At what biaxial strain in the (0001) plane does the band gap of ZrCdAu6Se6 (R3) come to 0.498 eV, within 0.004 eV? Calculations with PBEsol in VASP answer this. The computed data cover only the settings -0.75, 0, +0.75 and +1.5 %.

The first run, at 0 %, gives 0.438 eV. As the value is too low and the trend unknown, a second run at +0.75 % yields 0.462 eV.

A straight line through the last two runs reaches the target at about +1.87 %, and the nearest available setting, +1.5 %, gives 0.495 eV. The result matches the target of 0.498 eV within the tolerance, so the search ends after three runs.

A complete list of the runs, in the order made, follows.

| strain (%) | band gap (eV) |
|---|---|
| 0 | 0.438 |
| 0.75 | 0.462 |
| 1.5 | 0.495 |